Using FLEUR MaX-R8.1 and PBE, the effective hole mass is calculated for candidates from a set of 9 crystals that contain sodium, one at a time, until a value within 0.1 mₑ of 1.6 mₑ is found. For each candidate, the band gap from earlier calculations is as follows.

| candidate | structure | band gap (eV) |
|---|---|---|
| Na4Au2SbAs | Amm2 | 0.325 |
| NaBr | rock salt | 4.087 |
| NaSnP | P6_3mc | 0.572 |
| NaCaIn3P4 | P-43m | 0.512 |
| Na3ClO | Pm-3m | 2.059 |
| Na3IO | Pm-3m | 2.000 |
| Na3BrO | Pm-3m | 1.882 |
| NaLi4Ag3S4 | P-43m | 1.062 |
| NaLiTa2O4 | P-3m1 | 1.601 |

In earlier results for crystals that contain sodium, crystals with a larger band gap mostly also had a larger effective hole mass, and this is used to direct the search.

1. The first candidate is Na3BrO. Its effective hole mass is 1.4 mₑ.
2. Below target. Selecting a larger band gap: Na3ClO, band gap 2.059 eV, result 1.6 mₑ.

This crystal meets the criterion, which concludes the search.